## In7As2P5 (R3m): the strain along [0001] under uniaxial stress required for a given volume per atom

For In7As2P5 (R3m), the strain along [0001] under uniaxial stress was sought at which the volume per atom equals 26.83 Å³, within 0.03 Å³. The answer was obtained from GFN1-xTB calculations in tblite 0.8.0. Runs can only be carried out at the following settings: -2.4, -1.2, 0, +1.2 and +2.4 %.

At 0 %, the first run gave 26.96 Å³. Because the result so far was too high and stretching a crystal usually gives it more volume, -2.4 % was chosen next. It gave 26.71 Å³.

A straight line through the last two runs reaches the target at about -1.2 %. The nearest available setting, -1.2 %, was run next and gave 26.84 Å³. The tolerance is met by this value, so the search was concluded.

For reference, the runs are collected in the table below, in order of execution.

```
strain (%),volume per atom (Å³)
0,26.96
-2.4,26.71
-1.2,26.84
```